Matching a wanted maximum zone-centre phonon frequency without LO shift within crystals of space group Pa-3

We search 13 crystals of space group Pa-3 for a maximum zone-centre phonon frequency without LO shift of 473.82 cm⁻¹, within 20.00 cm⁻¹, calculating one candidate at a time with PET-OMAD-S in UPET.

The candidates and their volumes per atom, as found in earlier calculations, are these:

| candidate | volume per atom (Å³) |
|---|---|
| OsS2 | 14.63 |
| FeSe2 | 15.32 |
| GaAs | 20.89 |
| OsSe2 | 17.42 |
| SnO2 | 11.12 |
| IrSe2 | 18.03 |
| RhTe2 | 22.35 |
| GeO2 | 8.71 |
| PtSb2 | 22.49 |
| SiO2 | 7.37 |
| RuS2 | 14.47 |
| NiP2 | 13.13 |
| CuBr | 19.36 |

Among crystals of space group Pa-3, a larger volume per atom has mostly gone with a lower maximum zone-centre phonon frequency without LO shift in earlier results, and the search uses this.

The first candidate is CuBr, with a maximum zone-centre phonon frequency without LO shift of 193.47 cm⁻¹. The last value is too low. A smaller volume per atom points to NiP2, at 13.13 Å³, which gives 469.90 cm⁻¹. The search stops here, since this crystal meets the requirement. It took two runs.